For SnO2 (P6_3mc), the question is which biaxial strain in the (0001) plane brings the band gap to 2.900 eV, within 0.090 eV. Runs with G0W0@PBE in VASP settle it. All crystal structures were first relaxed with a different method, namely PBE+D3(BJ), and then used in these calculations. For this question the available settings are 0, +1.5, +3 and +4.5 %, and the answer must be drawn from among them.

The first run, at +4.5 %, gives 1.077 eV. A value that is too low at the very edge of the range leaves only one side to search. Of the settings on that side, +1.5 % comes next. It gives 2.320 eV. Drawing a straight line through the last two results, we expect the target at about +0.1 %. The closest setting we can use is 0 %. It gives 2.849 eV. The result meets the target of 2.900 eV within the tolerance, which ends the search after three runs.